Which of 10 crystals that contain caesium has an effective electron mass of 0.368 mₑ, to within 0.010 mₑ? We calculate the effective electron mass with PBE+D3 in CP2K, one candidate at a time. For reference, the table below lists the minimum direct gap of every candidate, taken from earlier calculations.

```
candidate                   minimum direct gap (eV)
Cs3HI2 (P4/mmm)                                 3.0
Cs2BaPbCl6 (P4/mmm)                             2.7
CsCdBr3 (cubic perovskite)                      1.1
Cs2BaPbBr6 (P4/mmm)                             2.3
Cs2ClF (R-3m)                                   4.8
CsPbI3 (cubic perovskite)                       1.1
CsGeI3 (cubic perovskite)                       0.4
CsCdF3 (cubic perovskite)                       4.2
Cs2BaPbI6 (P4/mmm)                              1.8
Cs2AgSbBr6 (Fm-3m)                              1.9
```

Earlier results for crystals that contain caesium show that those with a larger minimum direct gap mostly have a larger effective electron mass. This guides the choice of the next candidate.

1. We start with CsGeI3, whose effective electron mass comes out as 0.071 mₑ.
2. To bring the value up, we pick Cs3HI2, whose minimum direct gap of 3.0 eV is larger. This yields 0.536 mₑ.
3. Fitting a straight line to the last two results gives a minimum direct gap of about 2.1 eV for the target. The best match left is Cs2BaPbBr6, with 2.3 eV, and it gives 0.293 mₑ.
4. The linear estimate from the last two results places the target near a minimum direct gap of 2.5 eV. The closest remaining candidate is Cs2BaPbCl6, at 2.7 eV, which yields 0.364 mₑ.

Since the result lies within the tolerance, this is the crystal sought and no further candidates need checking.